This section locates, by PBE calculations in GPAW 26.7.0, the pressure for which the lattice parameter c of Al2PBr (R-3m) equals 19.8725 Å within 0.0100 Å. Calculations are available only at 0, 0.5, 1, 1.5 and 2 GPa.

Starting at 0 GPa, we obtain 20.0781 Å. It is known that pressure usually shortens the lattice parameters. As the result was too high, the search moved to 1 GPa and obtained 19.9424 Å. A straight line through the last two runs reaches the target at about 1.52 GPa. The nearest available setting, 1.5 GPa, gives 19.8776 Å. This result lies within the tolerance, which ends the search after three runs.